I looked for the pressure at which AlGa3 (I4/mmm) has a density of 5.75 g/cm³, allowing 0.06 g/cm³ either way, and used PET-OMat-S in UPET for every run. Runs can be done at 0, 4, 8 and 16 GPa and at no other setting.

The first run, at 0 GPa, gave 5.38 g/cm³. The current value is too low. Pressure raises the density, so I chose 4 GPa as the next setting. It gave 5.74 g/cm³. Since this lies within the tolerance, no further runs were needed. The search took two runs in total.